This search looks for the isotropic strain that gives CaS (rock salt) a width of the top valence band of 1.63 eV, to within 0.01 eV. Each run is a PBE calculation in the unnamed code. The possible settings are -3, -2.5, -2, -1.5, -0.5, 0, +0.5, +1, +1.5 and +2.5 %. Values between them were not calculated.

The first run, at 0 %, gives 1.53 eV. The result is too low. A second run at +0.5 % shows the direction. It gives 1.50 eV. The last two runs define a straight line. It meets the target at about -1.67 %. The next run is at -1.5 %, the nearest setting. The result is 1.62 eV. This is close enough to the target. The search took three runs in all.